# Choice of the pressure for a given minimum optical phonon frequency of GeO2 (rutile)

At which pressure does the minimum optical phonon frequency of GeO2 (rutile) reach 127.8 cm⁻¹, within 1.0 cm⁻¹? We answer this with PBEsol calculations in Quantum ESPRESSO. Runs are possible only at 0, 2.5, 5, 7.5 and 10 GPa.

We start at 7.5 GPa. The result is 133.8 cm⁻¹. The value is too high, and the direction is not yet known. A run at 10 GPa gives 127.7 cm⁻¹. That is close enough to 127.8 cm⁻¹. No further runs are needed. For exactly 127.8 cm⁻¹, interpolation between runs gives a setting of about 9.96 GPa.